### Films with (111) faces that contain chlorine with a prescribed electron affinity

This entry seeks, among 9 films with (111) faces that contain chlorine, one with an electron affinity of 4.437 eV, within 0.090 eV. The electron affinity is calculated for one candidate at a time with HSE06@PBE in GPAW 26.7.0. Structural relaxation preceded these calculations and was done with PBE. Each candidate's band gap, taken from earlier calculations, is shown in the following table.

| candidate | crystal structure | film | band gap (eV) |
|---|---|---|---|
| K2PdCl6(111) | Fm-3m | 17.2 Å | 2.465 |
| Cd3Cl2F4(111) | – | 10 Å, Cl at the surface | 4.135 |
| Cs2PbCl6(111) | Fm-3m | 12.5 Å | 2.693 |
| Tl2SnCl6(111) | Fm-3m | 11.9 Å | 3.812 |
| Ca2ClF3(111) | – | 13 Å, Cl at the surface | 6.815 |
| Cs2SnCl6(111) | Fm-3m | 12.4 Å | 4.087 |
| K2PtCl6(111) | Fm-3m | 11.5 Å | 3.354 |
| Si4Cl(111) | – | 13 Å, H-capped, Cl at the surface | 1.527 |
| Rb2TeCl6(111) | Fm-3m | 6.1 Å | 3.579 |

For films with (111) faces that contain chlorine, earlier results show that the electron affinity is mostly smaller where the band gap is larger. This rule guides which candidate comes next.

1. Si4Cl(111) comes first. Its electron affinity is 4.584 eV.
2. With the result too high, K2PdCl6(111) is chosen for its larger band gap of 2.465 eV. It returns 5.402 eV.
3. K2PdCl6(111) does not follow the rule of thumb: its result lies further from the target. The band gap is only part of the picture. Since the result exceeds the target, Cs2SnCl6(111) follows, its band gap being larger at 4.087 eV. The result is 3.797 eV.
4. On a straight line through the previous two results, the target falls at a band gap of about 3.440 eV. Next is K2PtCl6(111) (3.354 eV), giving 4.481 eV.

The search ends here, since this crystal meets the target of 4.437 eV.